# Finding the biaxial strain in the (0001) plane that gives ZnAl2 (P-3m1) a prescribed Fermi velocity

At what biaxial strain in the (0001) plane does the Fermi velocity of ZnAl2 (P-3m1) come to 12.52 ×10⁵ m/s? A result within 0.02 ×10⁵ m/s is accepted, and each run is made with PBE in SIESTA. Calculations can be carried out at the following settings only: -3, -2, -1 and 0 %.

A starting value of 12.86 ×10⁵ m/s is obtained at 0 %. A result that is too high was obtained at the extreme setting used first. Hence only the settings on the remaining side need be considered. With -2 %, the value 12.62 ×10⁵ m/s is found. From a linear estimate based on the last two results, the target should be reached near -2.8 %. The run is therefore made at -3 %, the closest setting available, and 12.51 ×10⁵ m/s is obtained. The value of 12.51 ×10⁵ m/s at -3 % is close enough to 12.52 ×10⁵ m/s, so no further runs are required.